Using LDA in CP2K, we look through 10 films that contain tellurium one by one for an electron affinity of 3.811 eV, within 0.030 eV. For the structures, we used geometries relaxed with r2SCAN.

From previous calculations, the band gap of each candidate is as follows.

```
candidate          crystal structure    film  band gap (eV)
Zn5TeS4(100)                   I-4m2   7.8 Å           1.38
Hg5TeSe4(100)                  I-4m2   4.4 Å           1.06
CdPb4Te4S(11-20)                 R3m   4.4 Å           1.05
ZnHg4Te5(11-20)                  R3m   4.5 Å           1.61
La2SbTe3(100)                 P4/nmm   8.8 Å           0.20
GaIn3Te2Se2(100)                  C2   4.1 Å           1.30
MgCdTe2(11-20)                  P3m1   6.9 Å           2.14
ZnTe(10-10)                   P6_3mc   3.7 Å           1.93
CdHg2Te2Se(11-20)               P3m1   9.2 Å           0.89
MgTe(10-10)                 wurtzite  11.9 Å           2.29
```

The choice is guided by earlier results for films that contain tellurium, in which candidates with a larger band gap mostly have a smaller electron affinity.

For GaIn3Te2Se2(100), the first candidate, the calculated electron affinity is 4.127 eV. The result is too high. Choosing a larger band gap, we take ZnTe(10-10), whose band gap is 1.93 eV, and get 3.722 eV. From a straight line through the last two results, the band gap we want is about 1.79 eV. The nearest remaining candidate is ZnHg4Te5(11-20) (1.61 eV), giving 3.702 eV. The result for ZnHg4Te5(11-20) has moved away from the target, against the rule of thumb, so the band gap is clearly not all that counts. The search continues. Since the value is too low, a crystal with a smaller band gap comes next. That is Zn5TeS4(100), at 1.38 eV, and it yields 3.803 eV. That matches the target of 3.811 eV, and the search stops after four runs.